The transverse speed of sound of crystals of four elements and the search for a given value

Using PBEsol in the unnamed plane-wave code, I calculated the transverse speed of sound for one candidate at a time, to find which of 11 crystals of four elements reaches 2.254 km/s within 0.090 km/s.

As a starting point, here are the mean nearest-neighbour distances of the candidates from earlier calculations.

\begin{tabular}{lr}
\hline
candidate & mean nearest-neighbour distance (Å) \\
\hline
Pb8Te4SeS3 (R-3m) & 3.04 \\
TaAl5CuW (P4/mmm) & 2.66 \\
ZnAg2SiS4 (Pmn2\_1) & 2.24 \\
AlGa2Ag3Se6 (C2) & 2.47 \\
Al3NiRhIr (P4mm) & 2.53 \\
ZrHfNbN3 (P3m1) & 2.22 \\
V4Fe4BiAs3 (P-43m) & 2.37 \\
K2TaSbO6 (P4/mmm) & 2.15 \\
SrCdSn2P4 (I-4) & 2.57 \\
GeSn2Se2S (P3m1) & 2.79 \\
HfTi2N2O (I4mm) & 2.09 \\
\hline
\end{tabular}

For crystals of four elements, earlier results indicate that the transverse speed of sound is mostly lower where the mean nearest-neighbour distance is larger. The choice of candidates followed this. The first candidate was SrCdSn2P4, for which the transverse speed of sound came out as 1.501 km/s. Since this falls short of the target, I turned to a crystal with a smaller mean nearest-neighbour distance, namely ZnAg2SiS4 (2.24 Å), and obtained 2.225 km/s. This is the crystal sought. The search took two runs in total.